**Searching crystals that contain carbon for a target density**

In this example we had 16 crystals that contain carbon and wanted to find one with a density of 8.277 g/cm³, within 0.600 g/cm³. We calculated the density with PBE in VASP, one candidate at a time. Before starting, we collected the known mean atomic mass of each candidate in a table.

```
candidate,structure,mean atomic mass (u)
SiC,Cmc2_1,20.05
HfB5C2,P6mm,32.07
TbBeC,P-6m2,59.98
AgPtC2N2,P-1,59.16
Si4C,I4/m,24.87
BeSnC,P4/nmm,46.58
SiC,P4_3,20.05
Ti4C3,P4/mmm,32.50
NaYC,P4/nmm,41.30
Zr2SiC2,Immm,46.91
B4C,C2/c,11.05
AlC,P6/mmm,19.50
Os3C,Cu3Au type,145.68
Pt2C,antifluorite,134.06
Rb3AlC2,P6/mmm,51.23
ScSi3C4,P-43m,22.16
```

Our choice was guided by earlier results for crystals that contain carbon. In those, a higher mean atomic mass had mostly come with a higher density. The first candidate was SiC (P4_3), and its density came out as 2.802 g/cm³. The result was below the target. We therefore picked TbBeC, with a higher mean atomic mass of 59.98 u, and got 7.956 g/cm³. This was the crystal we had been looking for, so the search stopped here.